The task is to find, among 12 crystals of space group R-3m, a crystal with a minimum direct gap of 1.4 eV, within 0.1 eV. Candidates are calculated one after another with r2SCAN+rVV10 in VASP. The geometries entering these calculations come from an earlier relaxation with PBEsol. Each candidate's mean atomic mass is available beforehand and is shown in the table.

```
candidate   mean atomic mass (u)
MgCdSe2                    73.66
Y3In2N5                    56.64
Mg3ZnSn2O8                 35.98
CaPbF4                     53.88
YInN2                      57.94
HfSnO4                     60.20
Pb5Te4Se                  162.54
ScAlN2                     24.99
TlBiTe2                   167.14
KYS2                       48.03
YAlN2                      35.98
YGaN2                      46.66
```

For crystals of space group R-3m, earlier results indicate that a higher mean atomic mass mostly goes with a smaller minimum direct gap, and the choice of candidates is guided by this. For HfSnO4, taken first, the result is 3.4 eV. This is too high, so a crystal with a higher mean atomic mass is chosen next: Pb5Te4Se, with a mean atomic mass of 162.54 u. It gives 0.9 eV. Since the value lies below the target, MgCdSe2 follows, with its lower mean atomic mass of 73.66 u. It yields 1.4 eV. This agrees with the target of 1.4 eV within the tolerance, which identifies the crystal sought after three runs.